Tuning the volume per atom of TaNbO5 (Cm) by biaxial strain in the (001) plane

Using PBE in CP2K 2026.2, we search for the biaxial strain in the (001) plane that gives TaNbO5 (Cm) a volume per atom of 17.852 Å³, within 0.010 Å³. The settings available for the runs were -2.25, -1.5, -0.75 and 0 %, and no others.

The first run, at -0.75 %, gives 17.930 Å³. The value so far is too high. Since stretching a crystal usually gives it more volume, the next setting should lie on the side that corrects this, so we try -1.5 %, which gives 17.852 Å³. With this result inside the tolerance, we can stop the search.